For GeSnO4 (Cmmm), the biaxial strain in the (010) plane is varied until the band gap reaches 0.50 eV within 0.07 eV. Each run is a PBE calculation in VASP. At present, the runs are limited to -3, -1.5, 0, +1.5 and +3 %.

A first calculation at +1.5 % yields 0.26 eV. This is too low, and one run does not show which way to go, so a second run follows at +3 %. It gives 0.00 eV. A linear estimate from the previous two runs gives about +0.1 %. Next comes 0 %, the nearest available setting, with 0.63 eV. Between 0 % and +1.5 %, two neighbouring settings, the results bracket 0.50 eV, but neither is within the tolerance. 0 % is the nearer of the pair and gives 0.63 eV. Drawing a straight line between the two results suggests that the target would be reached at about +0.5 %.